Search over biaxial strain in the (001) plane for a chosen in-plane stress of ZnIn2O4 (spinel)

For ZnIn2O4 (spinel), the biaxial strain in the (001) plane is sought at which the in-plane stress comes to -1.99 GPa (within 0.20 GPa). Calculations with MACE-MPA-0 in MACE were used for this. Only a fixed set of settings can be used for the runs, namely -1, -0.5, +0.5 and +1 %.

A first calculation was made at -0.5 %, giving -0.92 GPa. The value so far is too high. Since more stretching needs more tensile stress, the next run uses -1 %, which gives -1.86 GPa. The result is close enough to the target of -1.99 GPa, and two runs were needed in total.